This part of the data set looks for a crystal among 17 crystals that contain platinum whose maximum atomic spin moment is 0.79 μB, to within 0.10 μB. Candidates are calculated one after the other with PBE in VASP.

The following table lists the candidates together with their density of states near the Fermi level, which earlier calculations had already provided.

```
candidate           DOS within 0.2 eV of the Fermi level (states/eV per atom)
Co2Pt4Ge3 (Amm2)                                                        0.656
FeNi4Cu2Pt (P4mm)                                                       0.863
Fe2PdPt (P4/mmm)                                                        0.663
NiCu2Pt (Pmm2)                                                          0.995
TiFeNiPt (Pmmm)                                                         0.487
FePt2 (I4/mmm)                                                          0.707
Fe2Co3Pt (Cmmm)                                                         0.865
MnGaPt2 (Heusler)                                                       0.515
CrPtSe2 (P-3m1)                                                         0.704
TiFeNi3Pt3 (P-4m2)                                                      0.557
FeCoNi5Pt (P4/mmm)                                                      1.182
NiCuPt (P3m1)                                                           1.215
CoNiPt (P2/m)                                                           1.170
Ni2PdPt (R-3m)                                                          1.534
MnFe2Pt3 (P4/mmm)                                                       0.688
Fe6CoPt (P4/mmm)                                                        0.603
CoNiCuPt (Pmmm)                                                         1.265
```

Since earlier results for crystals that contain platinum show that those with a higher density of states near the Fermi level mostly have a smaller maximum atomic spin moment, the density of states near the Fermi level served as a guide in choosing the next candidate.

The first candidate is MnGaPt2, which gives 3.77 μB. Being above the target, this calls for a higher density of states near the Fermi level. The next candidate is therefore CoNiCuPt, whose density of states near the Fermi level of 1.265 states/eV per atom leads to 1.90 μB. To bring the value down, the search turns to Ni2PdPt, which has a higher density of states near the Fermi level of 1.534 states/eV per atom. Its result is 0.80 μB. The calculation for Ni2PdPt gives 0.80 μB, which meets the target, so the search ends here after three runs.